### Finding the biaxial strain in the (0001) plane that gives BeO (wurtzite) a chosen volume per atom

This entry seeks the biaxial strain in the (0001) plane at which BeO (wurtzite) has a volume per atom of 7.170 Å³. A deviation of 0.020 Å³ is accepted. The runs use PBE in VASP. Runs are available only at the following settings: 0, +1.2, +2.4 and +3.6 %.

Run one is at 0 %. It gives 7.026 Å³. It is known that stretching a crystal usually gives it more volume. The value reached so far is too low. The next run therefore uses +2.4 %. Its result is 7.302 Å³.

By a linear estimate, the target lies near +1.3 %. The next run uses +1.2 %, which is nearest. It gives 7.164 Å³. The tolerance is met. The search is complete after three runs.